### Searching crystals of four elements for a target transverse speed of sound

I looked for a crystal among 15 crystals of four elements with a transverse speed of sound of 3.4 km/s, give or take 0.1 km/s. Each candidate was calculated in turn with PBEsol in VASP. I collected the volume per atom of the candidates from earlier calculations in this table:

| candidate | volume per atom (Å³) |
|---|---|
| YSc2AlN4 (I4/mmm) | 11.442 |
| ZrHfGe2O8 (P-4m2) | 12.348 |
| Ti2ZnCdO6 (R3) | 10.977 |
| Ba2CuAgO3 (Cm) | 21.246 |
| Li2HgSiTe4 (I-42m) | 29.715 |
| Ga4Sb2AsP (P-42m) | 24.798 |
| CaY2Te3Se (Pm) | 31.384 |
| Al2In2BiAs3 (Amm2) | 27.544 |
| Mg4TeSe2S (I-42m) | 26.773 |
| InB2PN2 (I-4m2) | 10.659 |
| BaSrTi2O6 (Fm-3m) | 12.255 |
| Ga2In3Sb2As3 (R3m) | 28.452 |
| Al2GaInSb4 (P-42m) | 30.369 |
| RbHf2GaO6 (P4/mmm) | 14.340 |
| LaNi2B2C (I4/mmm) | 11.379 |

For crystals of four elements, earlier results point to a pattern: a larger volume per atom usually comes with a lower transverse speed of sound. That is what I went by here.

I started with InB2PN2, which gives 4.8 km/s.

To bring the value down I chose Ba2CuAgO3, with a larger volume per atom (21.246 Å³). It gives 1.8 km/s.

By a straight line through the two latest results, the target lies near a volume per atom of 15.600 Å³. So next is RbHf2GaO6, at 14.340 Å³: 3.4 km/s.

That is close enough to 3.4 km/s, so the search ends with this crystal.